The volume per atom of Ni4Ir4Si5Ge3 (Pm) should come to 14.801 Å³, within 0.060 Å³. Runs with PBEsol in the unnamed plane-wave code search for the share of Ni replaced by Pd that gives it. Settings are limited to 0, 25, 50, 75 and 100 %.

The first run, at 75 %, gives 14.491 Å³.

This is below the target. With a single run the direction is unclear, so 100 % is tried next: 14.801 Å³.

This meets the target of 14.801 Å³ within tolerance, and no further runs are needed.